The search covers 14 crystals of space group Cmcm and looks for a volume per atom of 10.41 Å³ within 0.90 Å³. Each candidate is calculated in turn with MACE-MPA-0 in MACE 0.3.16. The mean atomic mass is available for all candidates beforehand:

| candidate | mean atomic mass (u) |
|---|---|
| Y2HfO5 | 54.54 |
| LiNbO3 | 29.57 |
| MnSO4 | 25.17 |
| Al2Cu | 39.17 |
| RbAuSe | 120.47 |
| Ba2SrO3 | 68.38 |
| Sr4BiSb | 113.54 |
| Ni3Se2S | 61.01 |
| CdSn2O5 | 53.73 |
| KTaO3 | 53.61 |
| Li2SO4 | 15.71 |
| LaCrGe2 | 84.04 |
| ScBiSeO2 | 72.98 |
| CaBi2 | 152.68 |

Among crystals of space group Cmcm, earlier results show that a higher mean atomic mass mostly goes with a larger volume per atom. This guides the choice of candidates. Run 1: RbAuSe, giving 34.87 Å³. Since the value is too high, the next candidate is Li2SO4, whose mean atomic mass is lower (15.71 u). Result: 10.30 Å³. This is the crystal being looked for. The search ends after two runs.